### Finding the pressure that gives RuO2 (rutile) the wanted mean nearest-neighbour distance

The question was at which pressure the mean nearest-neighbour distance of RuO2 (rutile) comes to 1.8819 Å, within 0.0006 Å. I answered it by calculations with GFN1-xTB in tblite 0.8.0. Only the settings 0, 1.5, 3 and 4.5 GPa can be run, and no values in between.

The starting point was 3 GPa, where the result was 1.8777 Å.
It is known that pressure usually brings the atoms closer together. As the value was too low, the next run used 1.5 GPa, and the result was 1.8816 Å.
As this is within the tolerance, no further runs were needed. The search took two runs in total.